We used GPAW 26.7.0 with PBEsol to work out which strain along [1-100] under uniaxial stress gave MnRhGe (P-62m) a volume per atom of 14.26 Å³, allowing 0.01 Å³ either way. Only the settings -3, -2, -1 and 0 % are admissible for the calculations.

Our first try was at 0 %, which came out at 14.35 Å³.

Since stretching a crystal usually gives it more volume, and our value was too high, we went to −1 % next. It came out at 14.32 Å³.

The linear estimate from the last two runs put the target at about −3.0 %, so we went to −3 %, the nearest available setting. That gave 14.26 Å³.

This result was close enough to the target of 14.26 Å³, and the search ended after three runs.